## Selecting from arsenic-doped crystals that contain tellurium by maximum gap near the Fermi level

Sought is the one among 14 arsenic-doped crystals that contain tellurium whose maximum gap near the Fermi level equals 1.46 eV within 0.06 eV. Each candidate is calculated in turn with PBEsol using VASP. Known values of distance to the site's neighbours, from earlier calculations, are collected in the table below for all candidates.

| candidate | crystal structure | defect | mean distance to neighbours (Å) |
|---|---|---|---|
| ZnCd3Te3Se | R3m | As-doped, cell of 32 atoms | 2.4759 |
| ZnTe | zinc blende | As-doped, cell of 32 atoms | 2.3974 |
| Zn4TeSe2S | Pmm2 | As-doped, cell of 32 atoms | 2.4070 |
| ZnCd2Te2Se | P3m1 | As-doped, cell of 24 atoms | 2.5675 |
| Sc2GeTe4 | – | As-doped, sheet, cell of 28 atoms | 2.7919 |
| Be4Te3Se | P-43m | As-doped, cell of 32 atoms | 2.2202 |
| Cd2TeSe | R3m | As-doped, cell of 28 atoms | 2.5730 |
| MgZn5Te6 | Cm | As-doped, cell of 24 atoms | 2.4712 |
| TlBiTeSe | R3m | As-doped, cell of 28 atoms | 3.0559 |
| PbPTe3 | – | As-doped, sheet, cell of 30 atoms | 2.5710 |
| GeSb2Te3Se | – | As-doped, sheet, cell of 28 atoms | 2.7226 |
| Sc2TeSe2 | – | As-doped, sheet, cell of 35 atoms | 2.8212 |
| Cd4TeSe3 | Cm | As-doped, cell of 32 atoms | 2.5841 |
| KPTeH2O3 | Cm | As-doped, cell of 32 atoms | 1.7508 |

Among arsenic-doped crystals that contain tellurium, a larger distance to the site's neighbours has mostly gone with a smaller maximum gap near the Fermi level in earlier results, and the search uses this as a guide.

A first calculation, for As-doped TlBiTeSe, yields a maximum gap near the Fermi level of 0.27 eV. The next candidate, As-doped Zn4TeSe2S, has a smaller distance to the site's neighbours (2.4070 Å), as the last result was too low. It gives 0.83 eV. Since the result is too low, the next candidate has a smaller distance to the site's neighbours. As-doped Be4Te3Se, with 2.2202 Å, gives 1.66 eV. The last two results, joined by a straight line, point to a distance to the site's neighbours of about 2.2652 Å. Taking As-doped ZnTe (2.3974 Å), the closest remaining, gives 1.23 eV. After four runs, the search ends without a match. The results and the guiding rule place the distance to the site's neighbours of the wanted crystal between 2.2202 Å and 2.3974 Å, but no candidate not yet tried lies in that interval. Closest result: As-doped Be4Te3Se, with 1.66 eV.